We ask which of 10 films that contain zinc has a band gap of 0.695 eV, within 0.100 eV. We compute the band gap for one candidate at a time with PBEsol in VASP 6.6.1.

The following table lists the mean nearest-neighbour distance of every candidate from earlier calculations.

| candidate | crystal structure | film | mean nearest-neighbour distance (Å) |
|---|---|---|---|
| Mg2ZnO3(001) | C2/m | 5.7 Å | 1.98 |
| MnZn(110) | CsCl type | 10.4 Å | 2.54 |
| Mg3Zn2O5(100) | C2/m | 4.3 Å | 1.89 |
| ScZnAlO4(11-20) | R3m | 8.1 Å | 1.91 |
| CaZn2P2(11-20) | P-3m1 | 6.0 Å | 2.46 |
| ZnWO4(001) | P2/c | 12.3 Å | 1.86 |
| ZnO(001) | rock salt | 12.8 Å | 2.13 |
| K2Na3Zn5Sb5(100) | – | 11 Å, K at the surface | 2.85 |
| ZnBeFe2Ni2Si2(110) | – | 8 Å, Zn at the surface | 2.30 |
| ZnPbS2(010) | Cm | 3.7 Å | 2.36 |

In earlier results for films that contain zinc, a larger mean nearest-neighbour distance usually accompanies a smaller band gap. Candidates are chosen with this in mind. Our first candidate, ZnPbS2(010), yields 2.525 eV. This exceeds the target. The next candidate has a larger mean nearest-neighbour distance. We choose K2Na3Zn5Sb5(100), with 2.85 Å, which yields 0.000 eV. The value lies below the target, so we move to a smaller mean nearest-neighbour distance. MnZn(110) has 2.54 Å and gives 0.000 eV. Since the value is below the target, we try CaZn2P2(11-20), with a smaller mean nearest-neighbour distance of 2.46 Å. This gives 0.735 eV. This crystal is therefore the one sought, and the search ends.